Using PBE in VASP, runs at several settings of the biaxial strain in the (001) plane are made until the volume per atom of CoWP (Pnma) lies within 0.030 Å³ of 12.016 Å³. Calculations are available only at -1.5, 0, +1.5 and +3 %.

A first calculation at 0 % gives 12.210 Å³. So far the value is too high. The next setting, −1.5 %, is chosen on the side indicated by the fact that stretching a crystal usually gives it more volume, and it gives 12.006 Å³. With this result inside the tolerance, the search is complete after two runs. Exactly 12.016 Å³ would require about −1.43 %, as interpolation between the runs shows.